Task: find the biaxial strain in the (001) plane at which the density of Zr7C3N4 (C2/m) reaches 6.748 g/cm³ within 0.020 g/cm³, using PBE calculations in VASP. The available settings are -1.6, -0.8, 0, +0.8 and +1.6 %, and no others.

First, at -0.8 %, the result is 6.987 g/cm³.

The current value is too high. As stretching a crystal usually lowers its density, 0 % is the setting to try next. It gives 6.908 g/cm³.

Drawing a straight line through the last two results gives roughly +1.62 %. The closest setting, +1.6 %, yields 6.752 g/cm³.

This matches 6.748 g/cm³ within the tolerance. The search ends after three runs.